## Which of the crystals with the zinc-blende structure has the band gap we want

We're looking through 11 crystals with the zinc-blende structure for a band gap of 1.117 eV, with a tolerance of 0.060 eV. The band gap of each candidate is calculated with LDA in FLEUR as we go. One thing to keep in mind is that the structures were relaxed beforehand with a different method, PBEsol. Each candidate comes with a known mean atomic mass:

```json
[
  {"candidate": "MgSe", "mean atomic mass (u)": 51.64},
  {"candidate": "HfC", "mean atomic mass (u)": 95.25},
  {"candidate": "GeSn", "mean atomic mass (u)": 95.67},
  {"candidate": "BP", "mean atomic mass (u)": 20.89},
  {"candidate": "BAs", "mean atomic mass (u)": 42.87},
  {"candidate": "SiGe", "mean atomic mass (u)": 50.36},
  {"candidate": "GaP", "mean atomic mass (u)": 50.35},
  {"candidate": "AlP", "mean atomic mass (u)": 28.98},
  {"candidate": "InP", "mean atomic mass (u)": 72.90},
  {"candidate": "TaC", "mean atomic mass (u)": 96.48},
  {"candidate": "HgTe", "mean atomic mass (u)": 164.09}
]
```

Because earlier results for crystals with the zinc-blende structure show a higher mean atomic mass mostly paired with a smaller band gap, the mean atomic mass guides which candidate to try.

Starting with HgTe, we get a band gap of 0.000 eV. This undershoots. The search turns to TaC, whose mean atomic mass is lower at 96.48 u. The result is 0.000 eV. The result lies below the target. The next candidate therefore has a lower mean atomic mass, namely BAs at 42.87 u, and gives 1.123 eV. That matches 1.117 eV, so the search ends here after three runs.